Screening crystals of two elements for a chosen transverse speed of sound

Out of 12 crystals of two elements, which has a transverse speed of sound of 2.32 km/s, within 0.10 km/s? I computed candidates one after another with rev-vdW-DF2 in CP2K.

Known mean atomic mass of each candidate:

<table>
<tr><th>candidate</th><th>mean atomic mass (u)</th></tr>
<tr><td>BAs (zinc blende)</td><td>42.87</td></tr>
<tr><td>LuZn (CsCl type)</td><td>120.17</td></tr>
<tr><td>GeS (R3m)</td><td>52.34</td></tr>
<tr><td>AlSb (zinc blende)</td><td>74.37</td></tr>
<tr><td>NaH (rock salt)</td><td>12.00</td></tr>
<tr><td>GeSn (wurtzite)</td><td>95.67</td></tr>
<tr><td>BaTe (rock salt)</td><td>132.47</td></tr>
<tr><td>WN (wurtzite)</td><td>98.92</td></tr>
<tr><td>GeC3 (P-4m2)</td><td>27.17</td></tr>
<tr><td>Au3N (ReO3 type)</td><td>151.23</td></tr>
<tr><td>AgPt (P4/mmm)</td><td>151.48</td></tr>
<tr><td>AlRu (CsCl type)</td><td>64.03</td></tr>
</table>

The choice uses a trend from earlier results for crystals of two elements: where the mean atomic mass is higher, the transverse speed of sound is mostly lower.

Starting with NaH: 4.12 km/s. Since the value is too high, the next candidate is AlRu, whose mean atomic mass is higher (64.03 u). Result: 3.69 km/s. Above the target. A higher mean atomic mass is tried with WN (98.92 u), which gives 2.31 km/s. It matches 2.32 km/s, which ends the search after three runs.